VASP 6.6.1 calculations with PBEsol guide the search. The target is a volume per atom of 14.09 Å³ for ScCoSi (Pnma), within 0.01 Å³. We vary the strain along [100] under uniaxial stress. The runs exist for -2.25, -1.5, -0.75 and 0 %, and for no other settings.

We begin with 0 %. This gives 14.17 Å³. Here stretching a crystal usually gives it more volume. Our result is too high, so -0.75 % is the sensible next step. It yields 14.13 Å³. Fit a straight line to the last two points. It predicts the target at about -1.50 %. At -1.5 %, the nearest setting, we obtain 14.09 Å³. That is close enough to 14.09 Å³, and we stop here after three runs.

Read the table from top to bottom to follow the runs as they happened.

\begin{tabular}{lr}
\hline
strain (\%) & volume per atom (Å³) \\
\hline
0 & 14.17 \\
-0.75 & 14.13 \\
-1.5 & 14.09 \\
\hline
\end{tabular}